Finding the thickness of a film with (100) faces that gives FeNi (C2/m) a chosen density of states near the Fermi level

For FeNi (C2/m), we look for the thickness of a film with (100) faces at which the density of states near the Fermi level equals 0.845 states/eV per atom within 0.002 states/eV per atom. Each run uses r2SCAN in the unnamed plane-wave code. Before these calculations, we relax the crystal structures with PBE. The calculations cover only the settings 4.1, 8.3, 12.4 and 16.5 Å.

We start the search at 8.3 Å, which gives 0.934 states/eV per atom. The value exceeds the target, and one point alone gives no direction. We therefore run at 16.5 Å and find 0.839 states/eV per atom. The results at 8.3 Å and 16.5 Å bracket the target. We therefore calculate at 12.4 Å, between them, and find 0.845 states/eV per atom. This meets the target 0.845 states/eV per atom within the tolerance and ends the search after three runs.

The following table lists every run described above, in the order in which it was made.

| thickness (Å) | DOS within 0.2 eV of the Fermi level (states/eV per atom) |
|---|---|
| 8.3 | 0.934 |
| 16.5 | 0.839 |
| 12.4 | 0.845 |